The task is to find, among 10 crystals that contain tantalum, one whose formation energy is -1.23 eV/atom, within 0.10 eV/atom. Candidates are calculated one after another with PBEsol in SIESTA.

The table below lists the mean nearest-neighbour distance for each candidate, taken from earlier calculations.

| candidate | structure | mean nearest-neighbour distance (Å) |
|---|---|---|
| HfTa2MoC4 | R3m | 2.22 |
| Lu2MgTa | Heusler | 3.06 |
| Sr2TaAlO6 | P4/mmm | 2.08 |
| ZrTa5C6 | P-3m1 | 2.23 |
| Hf2TiTaO8 | P2 | 2.00 |
| Sr2TaAlO6 | Fm-3m | 2.09 |
| Li2TaNbO6 | Pmm2 | 1.95 |
| Hf6TaC7 | R-3m | 2.28 |
| Ti3TaC4 | Pm-3m | 2.17 |
| Ta4CN3 | Pm-3m | 2.20 |

We choose candidates with one rule in mind: in earlier results for crystals that contain tantalum, those with a larger mean nearest-neighbour distance mostly had a higher formation energy.

For Hf2TiTaO8, the first crystal calculated, the formation energy is -3.31 eV/atom. Because the result is too low, ZrTa5C6 is calculated next. Its mean nearest-neighbour distance of 2.23 Å is larger, and it yields -0.78 eV/atom. A straight line through the last two results puts the target at a mean nearest-neighbour distance of about 2.19 Å. Of the remaining candidates, Ta4CN3 comes closest, with 2.20 Å, and gives -1.17 eV/atom. That matches the target within the tolerance. This crystal is the one we were looking for.